# Finding the biaxial strain in the (0001) plane that gives CdBr2 (R-3m) a target band gap

We look for the biaxial strain in the (0001) plane at which CdBr2 (R-3m) has a band gap of 3.325 eV, within 0.010 eV, using r2SCAN+D3(BJ) calculations in GPAW 26.7.0. A relaxation with rev-vdW-DF2 preceded these calculations and fixed the structures. Calculations are available only at the following settings: -1.2, 0, +1.2 and +2.4 %.

The first run, at +1.2 %, gives 3.233 eV.

The result falls short of the target. A second run at +2.4 %, needed to find the direction, yields 3.134 eV.

The linear estimate from the last two runs is about +0.1 %. We take 0 %, the nearest setting available, and obtain 3.324 eV.

This lies within the tolerance of the target, so the search ends after three runs.